Worked example: the pressure at which Kr (fcc) reaches a given onset of strong absorption

Here the pressure is varied until the onset of strong absorption of Kr (fcc) lies within 0.050 eV of 10.048 eV. Every run uses r2SCAN+D3(BJ) (shifted to the HISS gap) and the program VASP 6.6.1. It should be borne in mind that the computations are limited to 0, 2, 4, 6 and 8 GPa.

The first run, at 0 GPa, gives 9.778 eV.
With the first run made at a limit of the range and its value too low, settings on only one side are left for consideration. 4 GPa is selected next. The result is 10.287 eV.
Drawing a straight line through the two most recent results, we expect the target near 2.1 GPa. We therefore run at 2 GPa, the closest setting to hand, and obtain 10.075 eV.
This is within the tolerance, so the search stops here.